# Finding the biaxial strain in the (0001) plane that gives HfNb4C5 (R-3m) a target density

The aim is to find the biaxial strain in the (0001) plane at which HfNb4C5 (R-3m) has a density of 8.587 g/cm³ to within 0.020 g/cm³, using r2SCAN+rVV10 in VASP. We can carry out calculations at -1.2, 0, +1.2 and +2.4 %, and at no other settings.

We started at -1.2 %, which gives 9.025 g/cm³. The value so far is too high. Since stretching a crystal usually lowers its density, the next run uses +1.2 %, which gives 8.733 g/cm³. Linearly, the target should lie near +2.4 %. The closest setting available is +2.4 %, and it gives 8.591 g/cm³. So +2.4 % is the answer, with 8.591 g/cm³, found in three runs.